Here's the question. We have 14 crystals that contain chromium. Which one has a shear modulus of 130.77 GPa, within 5.00 GPa? We calculate the shear modulus with SevenNet-l3i5 in SevenNet, one candidate at a time.

We already know the mean nearest-neighbour distance of each candidate from earlier calculations. Here they are.

| candidate | mean nearest-neighbour distance (Å) |
|---|---|
| CrMoN2 (Cc) | 2.065 |
| ZrCrAgSe4 (P2/m) | 2.645 |
| CrCo2Se4 (C2/m) | 2.403 |
| Cr3Fe3Ge2 (Amm2) | 2.452 |
| Hf3CrN4 (Pm-3m) | 2.235 |
| Cr5Te5S3 (Cm) | 2.479 |
| Ta2CrWP4 (P3m1) | 2.450 |
| CrCoTe2 (P-3m1) | 2.696 |
| VCr2N3 (R32) | 2.028 |
| TiTa2Cr2C5 (I4/mmm) | 2.092 |
| TiCrAsC (R3m) | 2.165 |
| CrFeCu2Sb2 (P4mm) | 2.674 |
| CrWMoN3 (R32) | 2.137 |
| Mn2CrGaN (P4/mmm) | 2.038 |

Earlier results on crystals that contain chromium tell us something. Mean nearest-neighbour distances and shear moduli mostly move in opposite directions there. A larger mean nearest-neighbour distance points to a lower shear modulus. That guides the search.

The first run is Ta2CrWP4, and it gives 96.68 GPa. That's below the target. We go for a smaller mean nearest-neighbour distance: Hf3CrN4, with 2.235 Å. Result: 94.73 GPa. The result for Hf3CrN4 moved away from the target. That goes against the rule of thumb. So the mean nearest-neighbour distance isn't all that counts. We keep going. Since the value is below the target, the next candidate has a smaller mean nearest-neighbour distance: CrMoN2 at 2.065 Å, giving 149.35 GPa. Draw a straight line through the last two results. Target at a mean nearest-neighbour distance of about 2.123 Å. So we take CrWMoN3, whose mean nearest-neighbour distance is 2.137 Å. That gives 132.24 GPa. So this is the crystal we were looking for.